We next determine the biaxial strain in the (001) plane that gives Si2SnO6 (C2) a volume per atom of 14.688 Å³, within 0.030 Å³, through a series of PBE calculations in VASP 6.6.1. Runs are available at -2.4, -1.6, -0.8 and 0 % and at no other settings.

A first run at 0 % returns 14.883 Å³. The value so far is too high. Since stretching a crystal usually gives it more volume, the next run moved to -0.8 %, which gave 14.698 Å³. This is within the tolerance of the target value, so the search ends here after two runs.